### Setting the minimum direct gap of LaAlO3 (R-3c) by variation of strain along [1-100] under uniaxial stress

A search was made for the strain along [1-100] under uniaxial stress that brought the minimum direct gap of LaAlO3 (R-3c) to 4.027 eV, within 0.020 eV, using calculations with PBE in Quantum ESPRESSO. Structural relaxation had been carried out separately, with LDA, prior to these calculations. Only the settings 0, +0.8, +1.6 and +2.4 % were accessible to the calculations.

The first run, at +0.8 %, gave 3.747 eV. This was lower than the target. A single result did not show in which direction to move, so the calculation was repeated at 0 %, which gave 4.040 eV. As this was within the tolerance, the search stopped at that point. Interpolating between the runs, the setting for precisely 4.027 eV was estimated at about +0.035 %.